**Control of lattice parameter a in Te (Pm-3m) by share of Te replaced by Se**

The aim is to find the share of Te replaced by Se that brings the lattice parameter a of Te (Pm-3m) to 3.1514 Å with a tolerance of 0.0200 Å. Calculations are carried out at the PBEsol level in GPAW 26.7.0. No settings other than 0, 25, 75 and 100 % were included in the calculations.

The first calculation, at 75 %, gives 2.8787 Å. This falls short of the target, and a single run does not indicate the direction of change, so a second run is performed at 25 %, giving 3.0584 Å. The direction of the last step was correct but its size too small. Continuing to 0 % gives 3.1410 Å. Agreement with 3.1514 Å is thus achieved within the tolerance, concluding the search after three runs.

All calculations are summarised in the following table, in chronological order.

```
share replaced (%)   a (Å)
75                  2.8787
25                  3.0584
0                   3.1410
```